Among 10 films with (10-10) faces, the one with a band gap of 2.493 eV is to be found, to within 0.100 eV. The candidates are calculated one at a time in the unnamed code with r2SCAN+D3(BJ).

The mean nearest-neighbour distance of each candidate is known from earlier calculations and is listed in the following table.

| candidate | crystal structure | film | mean nearest-neighbour distance (Å) |
|---|---|---|---|
| AlCuO2(10-10) | P6_3/mmc | 7.4 Å | 1.84 |
| Zn2Al7(10-10) | P-31m | 4.2 Å | 2.77 |
| Si5S2O8(10-10) | – | 7 Å, S at the surface | 1.68 |
| Li2SnF6(10-10) | P-31m | 8.7 Å | 1.93 |
| ScCuSi(10-10) | – | 11 Å, Sc at the surface | 2.53 |
| Mg2SnS3(10-10) | P-3m1 | 6.6 Å | 2.43 |
| Sc2CdCu3Si3(10-10) | – | 11 Å, Cd at the surface | 2.53 |
| ScInN2(10-10) | R-3m | 4.7 Å | 2.10 |
| MgSc2Cu3Si3(10-10) | – | 11 Å, Mg at the surface | 2.53 |
| Si5Se2O8(10-10) | – | 7 Å, Se at the surface | 1.73 |

Among films with (10-10) faces, a larger mean nearest-neighbour distance has mostly been found together with a smaller band gap in earlier results. The search is guided by this rule.

First, Li2SnF6(10-10) is calculated, and a value of 6.543 eV is found. The value is too high. The next candidate is therefore Zn2Al7(10-10), whose mean nearest-neighbour distance of 2.77 Å is larger, and 0.000 eV is found for it. From the last two results, a straight line suggests a mean nearest-neighbour distance of about 2.45 Å. The candidate closest to this is Mg2SnS3(10-10), with 2.43 Å, and a value of 2.542 eV is found. This crystal is therefore the one that was looked for, and the search is complete.